**Finding the pressure that gives CdS (zinc blende) a chosen width of the top valence band**

This section looks for the pressure that gives CdS (zinc blende) a width of the top valence band of 3.35 eV, allowing a tolerance of 0.06 eV. The calculations were carried out with PBEsol in the unnamed code. For this part of the report, the only settings that could be modelled were -2, -1, 0, 0.9, 2.1, 9, 15, 22.5 and 30 GPa.

At 0 GPa, the first calculation gives 2.24 eV.

As the value is too low and the right direction is not yet known, the next run was at −1 GPa. It gives 2.18 eV.

A linear estimate based on the last two runs gives about 18.50 GPa. The nearest available setting is 15 GPa, and there the result is 2.89 eV.

A straight line through the last two runs reaches the target at about 25.37 GPa. The nearest available setting is 22.5 GPa, which gives 3.13 eV.

The last two runs, joined by a straight line, point to about 29.38 GPa. At 30 GPa, the closest setting to that, the value is 3.34 eV.

This is close enough to 3.35 eV to meet the tolerance, and so the search ended.

All the calculations mentioned so far are collected in the table below, in chronological order.

```
pressure (GPa)  top valence band width (eV)
0                                      2.24
−1                                     2.18
15                                     2.89
22.5                                   3.13
30                                     3.34
```